**Search for the shear strain between [010] and [001] that gives Zr2HfCo6Si6 (C2/m) a target mean nearest-neighbour distance**

The question is at which shear strain between [010] and [001] the mean nearest-neighbour distance of Zr2HfCo6Si6 (C2/m) reaches 2.3419 Å, within 0.0007 Å. Calculations with PBEsol in GPAW answer it. Runs are possible only at the following settings: 0, +1.8, +3.6 and +5.4 %.

The first setting is 0 %. It yields 2.3508 Å. Step one took the extreme setting. The value came out too high. This leaves settings on a single side. +1.8 % is chosen next. The result is 2.3464 Å. By a straight line through the last two points, the target lies near +3.6 %. +3.6 % is the nearest setting available. It yields 2.3421 Å. The condition is fulfilled. No further runs are needed.